Calculations with PBEsol in the unnamed code are used to find out which pressure brings the mean nearest-neighbour distance of Sc4S3O3 (P2/m) to 2.200 Å, to within 0.003 Å. Calculations can only be carried out at the following settings: 0, 4, 8, 12 and 16 GPa.

The search starts at 0 GPa, where the result is 2.232 Å. Because pressure usually brings the atoms closer together, and the value at this point is too high, it makes sense to move to 4 GPa. This run gave 2.215 Å. The last two results suggest, using a straight line, that the target lies at about 7.5 GPa. The run at 8 GPa, the nearest available setting, gives 2.200 Å. This is within the tolerance of the target, so the search ends here.